Finding the thickness of a film with (100) faces that gives Si3C (Fmm2) a target surface energy

For Si3C (Fmm2), find the thickness of a film with (100) faces that gives a surface energy of 1.223 J/m², to within 0.009 J/m². You compute each setting with PET-OMat-S in UPET 0.3.1. For this task, you pick your runs from 5.1, 6.8, 8.5 and 10.2 Å and from nothing else.

The search begins at 5.1 Å, which gives 1.343 J/m².

The first value is too high, and the setting behind it already lies at the edge of the range. The remaining candidates all lie on one side, and 6.8 Å comes next. It yields 1.227 J/m². This lies within the tolerance, so the search stops.